Controlling the band gap of Zn4TeSe2S (Pm) through the biaxial strain in the (010) plane

A search was made for the biaxial strain in the (010) plane at which the band gap of Zn4TeSe2S (Pm) equals 0.61 eV to within 0.02 eV, using PBEsol as implemented in VASP. Calculations are available only at -1.5, -0.75, 0, +0.75 and +1.5 %, so the search is confined to these settings.

The first calculation, at 0 %, gives 0.71 eV. To learn how the value responds, a second run at +1.5 % follows the first, too high, result. It gives 0.52 eV. A straight line through the last two results reaches the target at about +0.79 %. The nearest available setting is +0.75 %, which gives 0.62 eV. This lies within the tolerance, and the search ended there.